13 crystals of three elements are candidates. Goal: volume per atom 21.58 Å³ within 0.80 Å³. The volume per atom of each is computed in turn with CHGNet 0.3.0+D3(BJ) in the chgnet package. Candidates, with mean atomic mass as already known:

```
candidate  structure  mean atomic mass (u)
Ga2TeSe          R3m                  86.5
BiSbTe3          R3m                 142.7
GaCuSe2        I-42d                  72.8
In4Se3S          R3m                  91.0
LaSb5O12        R-3m                  52.2
AlInP2          P3m1                  50.9
Sc2AlN3         Immm                  26.5
W2Se3S            Cm                 106.1
LiCoO2          R-3m                  24.5
Ba2SnO4       I4/mmm                  65.3
Li5BrCl4        Immm                  25.6
MnBi2Te4        R-3m                 140.5
W3MoS8         P-6m2                  75.3
```

Earlier results for crystals of three elements show that those with a higher mean atomic mass mostly have a larger volume per atom. This guides the choice of candidates. The search begins with BiSbTe3, which gives 32.49 Å³. Above target. Ga2TeSe, whose mean atomic mass is lower at 86.5 u, gives 26.37 Å³. A straight line through the last two results puts the target at a mean atomic mass of about 42.5 u. Nearest among those left: AlInP2 (50.9 u), giving 22.34 Å³. With a target of 21.58 Å³, this crystal meets the criterion, and no further crystals are needed.